This section describes a search among 12 crystals of four elements for one whose minimum direct gap equals 3.026 eV, within 0.100 eV. Each candidate is calculated individually with r2SCAN in VASP. For all candidates, the formation energy has already been calculated. The values are collected below.

| candidate | formation energy (eV/atom) |
|---|---|
| Ba3BPO7 (P6_3mc) | −3.109 |
| CaZrIn2O6 (R32) | −2.492 |
| La2SiGeO7 (Cm) | −3.145 |
| HfTi2SnO8 (P2) | −3.091 |
| CaZr2PbO6 (Cmmm) | −3.145 |
| ZnAlAsS (R3m) | −0.806 |
| LiGa2CuSe4 (I-4) | −0.818 |
| HfSiGe2O8 (Cmmm) | −2.538 |
| MgZnCd4S6 (P3m1) | −0.952 |
| AlGaCu2O4 (C2/m) | −1.928 |
| ScAl2B5P8 (Cm) | −0.265 |
| YSc4GaN6 (P2/m) | −1.770 |

Earlier results for crystals of four elements show that those with a higher formation energy mostly have a smaller minimum direct gap. This relation is used to guide the choice of candidates.

ScAl2B5P8 is taken as the first candidate. The calculated minimum direct gap is 0.621 eV.

The value lies below the target. The search therefore moves to AlGaCu2O4, whose formation energy of −1.928 eV/atom is lower, and obtains 1.902 eV.

Since the result falls short of the target, the next candidate should have a lower formation energy. HfSiGe2O8, at −2.538 eV/atom, is selected and yields 3.001 eV.

This is the crystal that was sought, and the search concludes here.